Locating a chosen shear modulus among crystals that contain gold

The search concerns 12 crystals that contain gold, and the goal is a shear modulus of 26.36 GPa, within 0.80 GPa. With EAM in LAMMPS, the candidates are calculated one at a time.

Values of the mean nearest-neighbour distance, known from earlier calculations, are available for all candidates and are gathered below.

| candidate | structure | mean nearest-neighbour distance (Å) |
|---|---|---|
| Au7Pd | Cmmm | 2.853 |
| FeAu3 | Cu3Au type | 2.799 |
| Ag2Au7 | P-31m | 2.859 |
| NiCu2Au | P2/m | 2.603 |
| AgAu2PdPt2 | Amm2 | 2.774 |
| Fe6AuPt | P4/mmm | 2.578 |
| NiAu3 | Cu3Au type | 2.804 |
| Al12Ag3Au | Im-3m | 2.861 |
| Fe3CoAuPd | Amm2 | 2.595 |
| FeNiAu2 | P4/mmm | 2.687 |
| Zr2FeAu3 | R-3m | 2.817 |
| Au7W | Im-3m | 2.821 |

For crystals that contain gold, earlier results link a larger mean nearest-neighbour distance to a lower shear modulus in most cases. The choice of the next candidate follows this rule. The first candidate is Fe6AuPt, whose shear modulus comes out at 40.86 GPa. Being too high, the value points to a larger mean nearest-neighbour distance. Accordingly, AgAu2PdPt2 (2.774 Å) is calculated next, giving 41.35 GPa. Against expectation, the calculation for AgAu2PdPt2 leads away from the target. Since the mean nearest-neighbour distance does not account for everything, more candidates have to be tried. Being too high, the value points to a larger mean nearest-neighbour distance. Accordingly, Al12Ag3Au (2.861 Å) is calculated next, giving 26.20 GPa. The crystal sought is therefore this one, found within the tolerance of the target after three runs.